A screen of crystals that contain scandium by effective hole mass

The target is an effective hole mass of 0.913 mₑ, within 0.060 mₑ. There are 15 crystals that contain scandium to choose from. Candidates are calculated one by one, using PBE in SIESTA 5.4.2. Before these calculations, the structures were relaxed. The method for that step was PBEsol.

Earlier calculations give the minimum direct gap of each candidate. The table lists them.

```
candidate   structure  minimum direct gap (eV)
LaYSc2O6          R32                      4.0
ScInN2           Cmmm                      1.2
ScAl6GaN8        C2/m                      2.9
ScCdSbS4          I-4                      1.4
LaScO3           P3m1                      3.8
LaSc2SbO6         R32                      1.1
Sc4AlInN6        C2/m                      1.7
CsKScAgCl6     P4/nmm                      3.2
ScZn2Al3O8       R-3m                      3.8
Li4ScNbN4        P2/m                      1.0
Sc5AlIn2N8         P2                      1.3
MgSc4ZnO8       F-43m                      3.7
ScTa2AlO8          P2                      3.8
Sc2SO2       P6_3/mmc                      2.8
Sc2Al2InN5       R-3m                      1.7
```

Earlier results cover crystals that contain scandium. In them, the effective hole mass is mostly larger where the minimum direct gap is larger. This helps decide which candidate to try.

Start with ScTa2AlO8. The calculation gives 1.944 mₑ.

The result is above the target. A crystal with a smaller minimum direct gap is needed. ScCdSbS4 has a minimum direct gap of 1.4 eV, and it gives 0.927 mₑ.

The search ends here. This crystal is the one sought.